Target: band gap of Mo2Se3S (Imm2) equal to 0.593 eV, tolerance 0.010 eV. Variable: biaxial strain in the (010) plane. Method: LDA. Program: CP2K. Runs are available only at the following settings: -1, 0, +1 and +2 %.

At 0 %, the calculated value is 0.687 eV. This is above the target. One run does not show in which direction to move, so a second run is made at +2 %. It gives 0.467 eV. A straight line through the last two runs reaches the target at about +0.9 %. The nearest available setting is +1 %, which gives 0.600 eV. The search is terminated: the tolerance is satisfied after three runs.

All runs described above are listed below in order of execution.

```
strain (%)  band gap (eV)
0                   0.687
2                   0.467
1                   0.600
```